**Biaxial strain in the (001) plane and the band gap of Sn4TeSeS2 (Pm)**

This section determines the biaxial strain in the (001) plane at which the band gap of Sn4TeSeS2 (Pm) reaches 0.410 eV, within 0.010 eV, using rev-vdW-DF2 calculations in Quantum ESPRESSO. Calculations are available only at the settings -1.5, -1, -0.5 and 0 %.

At -0.5 %, the initial run gives 0.348 eV. As the value falls short of the target and the direction of change is not yet known, a further run at -1.5 % is made. It yields 0.161 eV. The last two runs, joined by a straight line, point to roughly -0.17 %. At 0 %, the closest setting that can be used, the result is 0.408 eV. The target of 0.410 eV is thereby met within the tolerance, and the search ends after three runs.